We want a crystal among 14 films that contain zinc whose ionisation energy is 3.733 eV to within 0.100 eV. Each candidate is calculated separately with AM05 in SIESTA. The table lists the band gap of each candidate, taken from earlier calculations.

| candidate | crystal structure | film | band gap (eV) |
|---|---|---|---|
| Ta2ZnO6(001) | P4_2/mnm | 13.7 Å | 2.44 |
| Zn3Cd2S5(11-20) | R3m | 3.9 Å | 2.91 |
| ZnCl2(110) | I-42d | 8.3 Å | 3.87 |
| ZnCd2SeS2(11-20) | P3m1 | 8.3 Å | 1.98 |
| ZnHgS2(11-20) | R3m | 5.9 Å | 1.89 |
| SrZnNF(100) | P4/nmm | 3.7 Å | 1.16 |
| MgZnSe2(10-10) | P6_3mc | 10.8 Å | 1.86 |
| BaZn2As2(101) | I4/mmm | 3.9 Å | 0.81 |
| ZnO(10-10) | – | 8 Å, O at the surface | 1.23 |
| ZnTe(11-20) | wurtzite | 8.6 Å | 2.34 |
| Zn5TeSe2S2(100) | I-4m2 | 4.0 Å | 2.28 |
| Zn3AsP5(001) | – | 14 Å, As at the surface | 1.46 |
| ZnSnSb2(110) | I-42d | 4.4 Å | 0.58 |
| Zn3SbP5(001) | – | 14 Å, Sb at the surface | 1.29 |

Earlier results for films that contain zinc show that those with a larger band gap mostly have a higher ionisation energy. This guides the choice.

Zn5TeSe2S2(100) is calculated first and gives 5.121 eV. This is too high, so the next candidate has a smaller band gap: Zn3SbP5(001), at 1.29 eV. It gives 4.067 eV. A straight line through the last two results puts the target at a band gap of about 0.98 eV. Of the remaining candidates, BaZn2As2(101) comes nearest (0.81 eV) and gives 3.735 eV. The search ends with BaZn2As2(101), which gives 3.735 eV.